Target: density of Bi2S2O (P4/nmm) equal to 7.74 g/cm³ ± 0.01 g/cm³, varying the biaxial strain in the (001) plane. Method: HSE06+D3, run in VASP 6.6.1. Calculations are available only at the following settings: -2.25, -1.5, -0.75 and 0 %.

Starting at -2.25 %, the result is 7.87 g/cm³. The current result is too high, and stretching a crystal usually lowers its density. The search therefore moves to -0.75 %. Result: 7.74 g/cm³. The tolerance is met, and no further runs are needed. The search took two runs.